**Setting the thickness of a hydrogen-capped film with (110) faces to obtain a target electron affinity for SiGe (zinc blende)**

In this exercise we ask at which thickness of a hydrogen-capped film with (110) faces the electron affinity of SiGe (zinc blende) reaches 2.50 eV, within 0.04 eV. We answer the question with LAK calculations in VASP 6.6.1. The crystal structures used here had been relaxed beforehand with PBEsol. The set of possible settings is fixed: runs can be made at 3.9, 9.8, 15.7 and 21.5 Å, but not at any other value.

As a starting point we take 15.7 Å, and the result is 3.24 eV.

Because the result is too high and a single run says nothing about the direction, we add a run at 9.8 Å. The result is 3.10 eV.

The direction was right, the distance too small. Going on to 3.9 Å, we get 2.53 eV.

This lies within the tolerance of the target, so the search ends here.